Target: a mean nearest-neighbour distance of 2.223 Å, within 0.020 Å, from a pool of 13 crystals that contain oxygen. Each run covers one candidate, using PBE in VASP.

Known values of mean atomic mass for all candidates:

| candidate | mean atomic mass (u) |
|---|---|
| ZrHf2NbO8 (P-4m2) | 56 |
| HfSn2O6 (P-3m1) | 57 |
| Na2PbO2 (C2/c) | 57 |
| SrZr2SnO6 (Pmm2) | 48 |
| K4BiSbO5 (Amm2) | 52 |
| SiGeSnO6 (P2) | 35 |
| Ba2BiSbO6 (R-3) | 70 |
| MnRuO3 (R3c) | 41 |
| Si3SnO8 (P-4) | 28 |
| CsLaNb2O7 (P4/mmm) | 52 |
| SrLi2MgP2O8 (P-3) | 23 |
| MnCrO3 (R3) | 31 |
| NiAgO2 (P6_3/mmc) | 50 |

For crystals that contain oxygen, earlier results mostly pair a higher mean atomic mass with a larger mean nearest-neighbour distance. Candidates are picked with this in mind. The first candidate is SrLi2MgP2O8, with a mean nearest-neighbour distance of 1.736 Å. Too low. Moving to a higher mean atomic mass, we try HfSn2O6 (57 u) and get 2.196 Å. Below target, so we choose a higher mean atomic mass. Ba2BiSbO6 (70 u) gives 2.204 Å. The search is therefore over: this crystal meets 2.223 Å.